Calculations with rev-vdW-DF2 in VASP 6.6.1 are used to find at which share of N replaced by C the lattice parameter a of BN (P-6m2) equals 2.5247 Å, within 0.0010 Å. Calculations are available only at 0, 4.17, 7.14 and 12.5 %.

At 0 %, the first calculation gives 2.5106 Å. The search began at the end of the range of settings, where the result came out too low. This leaves settings on one side only. With 4.17 % the calculation gives 2.5188 Å.

By a linear estimate from the last two runs, the target lies at about 7.2 %. The closest setting that can be used is 7.14 %, and it gives 2.5245 Å. Since the value is now within the tolerance, no further runs are needed. The search took three runs in all.